## Which share of Co replaced by Rh gives AlCo (CsCl type) the lattice parameter c we want?

The goal is to find the share of Co replaced by Rh that brings the lattice parameter c of AlCo (CsCl type) to 4.9494 Å, with a tolerance of 0.0100 Å. Each run is a SevenNet-0 calculation in SevenNet 0.13.0. The settings you can choose from are 0, 33.3, 66.7 and 100 %, and nothing in between can be run.

The first run, at 100 %, gives 5.2042 Å. Our first run sat at the end of the range of settings, and its value came out too high. Only settings on one side remain, so we try 33.3 % next, which gives 5.0731 Å. The result moved the right way without reaching the target. A run further on, at 0 %, gives 4.9451 Å. That meets the target of 4.9494 Å within the tolerance, and the search ends.